Here are 10 crystals of space group Cmc2_1. We want one whose band gap comes to 1.177 eV, within 0.200 eV. Candidates are calculated one after another with r2SCAN in the unnamed plane-wave code. A separate method, PBE, was used to relax the structures first. Each candidate comes with a known mean atomic mass:

```
candidate  mean atomic mass (u)
In3Sb2As                 110.48
Na2GeO3                   27.77
Al2BN3                    17.80
TaVO4                     49.31
TaAlO4                    45.32
NiRu3                     90.48
Na2SiO3                   20.34
In3SbAsP                  95.35
Ga3PN2                    44.69
ScTaO4                    48.32
```

Earlier results for crystals of space group Cmc2_1 show a pattern. Those with a higher mean atomic mass mostly have a smaller band gap. That helps steer the search.

First up is Na2GeO3, with a result of 3.519 eV.

The result is too high. The next pick is TaVO4, with a higher mean atomic mass of 49.31 u. It returns 1.208 eV.

That makes this crystal the answer. It took two runs to find it.